# Biaxial strain in the (110) plane as a control on the volume per atom of Sr2TiNbO6 (P4/mmm)

We ask at which biaxial strain in the (110) plane the volume per atom of Sr2TiNbO6 (P4/mmm) reaches 12.659 Å³, within 0.030 Å³, and answer this with calculations using PBEsol in VASP 6.6.1. We restrict the runs to -1.6, -0.8, 0, +0.8 and +1.6 %, and no intermediate settings are computed.

The first run, at +1.6 %, gives 12.716 Å³. The current result is too high, and stretching a crystal usually gives it more volume. The next run therefore uses 0 % and yields 12.420 Å³. With the target enclosed by 0 % and +1.6 %, the search moves to +0.8 % in between and finds 12.566 Å³. The neighbouring settings +0.8 % and +1.6 % give results on either side of 12.659 Å³, but neither falls within the tolerance. The closer of the two is +1.6 %, with 12.716 Å³. A straight line between the two results reaches the target at about +1.30 %.